To find out at which pressure the longitudinal speed of sound of Mg (hcp) equals 6.022 km/s within 0.020 km/s, a series of PET-OMAD-S runs was made in UPET. Runs exist for 0, 0.5, 1 and 2 GPa and for no other settings.

A first calculation at 1 GPa comes out at 6.059 km/s. This is too high. A single run can't tell us which way to move, so the next run is at 0 GPa, giving 5.853 km/s.

Somewhere between 0 GPa and 1 GPa the target is reached. A run at 0.5 GPa, in that range, gives 5.955 km/s. The results for 0.5 GPa and 1 GPa bracket the target of 6.022 km/s, and there is no setting between them. Neither is within the tolerance, so the search stops without a match. The nearest result is 6.059 km/s, from 1 GPa. Connecting the two results by a straight line, the target is met at about 0.82 GPa.

For reference, this is the full set of runs, in the order in which we made them.

```
pressure (GPa)	longitudinal speed of sound (km/s)
1	6.059
0	5.853
0.5	5.955
```